To identify a crystal with an elastic constant C33 of 86 GPa (tolerance 9 GPa) among 11 crystals that contain indium, PET-OMAD-S calculations were run in UPET for one candidate at a time.

Values of the formation energy from earlier calculations are given for all candidates in the table that follows.

| candidate | formation energy (eV/atom) |
|---|---|
| Ga3InSb3P (R3m) | −0.12 |
| Ga4InAs5 (R3m) | −0.27 |
| Ga3InSb4 (P-4m2) | −0.10 |
| AlIn4Sb4As (R-3m) | 0.00 |
| GaIn4SbAs4 (I-4m2) | −0.17 |
| YScInN3 (I4mm) | −1.21 |
| In3Sb2P (P3m1) | −0.07 |
| ScGaIn2N4 (R-3m) | −0.44 |
| Ga2In5P7 (R3m) | −0.23 |
| Ti6AlInC2 (P4/mmm) | −0.64 |
| InCu6AuS4 (R-3) | 0.01 |

The choice was guided by earlier results for crystals that contain indium, in which a higher formation energy mostly went with a lower elastic constant C33.

The first candidate was Ga4InAs5, for which the elastic constant C33 came out as 123 GPa. The next candidate, Ga3InSb3P, was chosen for its higher formation energy of −0.12 eV/atom, because the previous value was too high. It gave 97 GPa. Fitting a straight line to the last two points gave a formation energy of roughly −0.06 eV/atom for the target. The candidate nearest to this, In3Sb2P (−0.07 eV/atom), gave 87 GPa. This crystal was therefore the one sought, and the search ended.